## A screen of crystals that contain tellurium by mean nearest-neighbour distance

Which of 13 crystals that contain tellurium has a mean nearest-neighbour distance of 2.6430 Å, within 0.0100 Å? The mean nearest-neighbour distance is calculated for one candidate at a time. The calculations use PET-MAD-S 1.6+D3(BJ) in UPET 0.3.1. For each candidate, the mean atomic mass is known in advance. It is shown below.

```
candidate	mean atomic mass (u)
CdCuAgGeTe4 (C2)	108
GaTlGe2Te2 (R3m)	112
MgAg2SnTe4 (I-4)	109
BiTe (P-3m1)	168
MgCdTe2 (I-42d)	98
MgHg2Te2S (Imm2)	119
TeBr4 (I4_1/amd)	89
ZnCdTe2 (R3m)	108
Mo2TeSeS2 (P3m1)	77
Be2TeSe (P-4m2)	56
Mg5Hg2Te6Se (Imm2)	98
WMoTeSe3 (P3m1)	107
GaIn3Te2S2 (P3m1)	92
```

For crystals that contain tellurium, earlier results link two properties. When the mean atomic mass is higher, the mean nearest-neighbour distance is mostly larger. The search follows this trend.

The first calculation is for MgAg2SnTe4. It gives a mean nearest-neighbour distance of 2.7707 Å.

This lies above the target. A lower mean atomic mass should help. TeBr4 is taken next, with a mean atomic mass of 89 u. The result is 2.6303 Å.

A linear estimate from the last two results gives a mean atomic mass of about 91 u. GaIn3Te2S2 is nearest among those left. Its mean atomic mass is 92 u, and it gives 2.6382 Å.

This crystal meets the target of 2.6430 Å. The search is complete.